**Search for a target Debye temperature among crystals of space group Fmm2 that contain silicon**

To find which of 11 crystals of space group Fmm2 that contain silicon had a Debye temperature of 402.15 K (tolerance 10.00 K), I calculated the Debye temperature candidate by candidate using UPET with PET-OMat-S. The table below lists the volume per atom of each candidate, taken from earlier calculations.

| candidate | volume per atom (Å³) |
|---|---|
| Si3Ge4SnC8 | 11.976 |
| HfTa3Si2 | 16.713 |
| SiGe4Sn3C8 | 13.437 |
| Ti2V2Si3Ge | 14.420 |
| Mo10Si3Ge3 | 14.858 |
| W3Si4Ge2 | 14.232 |
| Ti2V2SiGe3 | 15.099 |
| W2MoSi4Ge2 | 14.219 |
| Si2Ge3Sn3 | 27.354 |
| Ta3NbSi2 | 16.291 |
| W3Si5Ge | 13.950 |

Among crystals of space group Fmm2 that contain silicon, earlier results showed volume per atom and Debye temperature mostly moving in opposite directions: a larger volume per atom usually meant a lower Debye temperature. This guided the choice.

1. The first candidate was W3Si5Ge, and its Debye temperature came out as 528.70 K.
2. The result was above the target, so the next candidate needed a larger volume per atom. I chose HfTa3Si2 (16.713 Å³), which gave 370.18 K.
3. The last two points, on a straight line, pointed to a volume per atom of about 16.156 Å³. Among the remaining crystals, Ta3NbSi2 with 16.291 Å³ was closest. It gave 397.76 K.

That matched the target of 402.15 K within the tolerance, which made this crystal the answer.